The biaxial strain in the (0001) plane at which ZrTi4V2N7 (R3m) attains a given volume per atom

At what biaxial strain in the (0001) plane does the volume per atom of ZrTi4V2N7 (R3m) come to 9.56 Å³, within 0.02 Å³? This is settled by calculations with PBE in the unnamed plane-wave code. Runs could be performed at -1, 0, +1 and +2 % and at no other settings.

The initial run at 0 % yields 9.68 Å³.

The result is too high, and because stretching a crystal usually gives it more volume, the search moves to -1 %, where the value is 9.56 Å³.

The result meets the target of 9.56 Å³ within the tolerance, so the search stops here.